### Tuning the electron mean free path at 300 K of Ag (fcc) by pressure

The question is which pressure brings the electron mean free path at 300 K of Ag (fcc) to 57.4 nm, within 0.3 nm. Each run uses PBEsol in the unnamed code. Runs can be made at 0, 1.5, 3 and 4.5 GPa and at no other settings.

At 0 GPa, the result is 52.7 nm. The first run sat at the edge of the settings and fell short. Only one side is left to try. 3 GPa comes next and yields 56.6 nm. The last step went the right way but not far enough. At 4.5 GPa, further on, the result is 58.3 nm. No available setting hits 57.4 nm. The results for the neighbours 3 GPa and 4.5 GPa bracket it without either falling within tolerance. The best is 3 GPa at 56.6 nm. Linear interpolation estimates about 3.7 GPa.